# Searching among crystals with the Heusler structure for a crystal with a chosen shear modulus

Which of 10 crystals with the Heusler structure has a shear modulus of 47.9 GPa, to within 3.0 GPa? The shear modulus is calculated for one candidate after another with MACE-MPA-0 in MACE 0.3.16. Listed here is mean nearest-neighbour distance for the candidates, as found in earlier calculations.

```
candidate  mean nearest-neighbour distance (Å)
GaFeCo2                                 2.4839
HfVMn2                                  2.6104
Ta2CoMo                                 2.7229
Li2LaCd                                 3.1244
V2CrFe                                  2.5050
InFeCo2                                 2.5894
AlFeCo2                                 2.4769
YZn2Cu                                  2.8415
AgPd2Sn                                 2.8201
Li2LaSn                                 3.0322
```

Guiding the choice is a rule from earlier results for crystals with the Heusler structure: as mean nearest-neighbour distance rises, shear modulus mostly falls. For the first candidate, GaFeCo2, the shear modulus comes out at 95.3 GPa. Since the result is above the target, AgPd2Sn is chosen next for its larger mean nearest-neighbour distance of 2.8201 Å. Its result is 19.2 GPa. Next, Ta2CoMo is chosen, since its mean nearest-neighbour distance of 2.7229 Å lies nearest to the 2.6933 Å given by a straight line through the last two results. It gives 91.0 GPa. With three runs completed, the search comes to an end without finding the wanted crystal. Both the results and the rule behind the search point to a mean nearest-neighbour distance between 2.7229 Å and 2.8201 Å. Among the candidates not yet computed, none has a value in that interval. The best result remains AgPd2Sn's, with 19.2 GPa.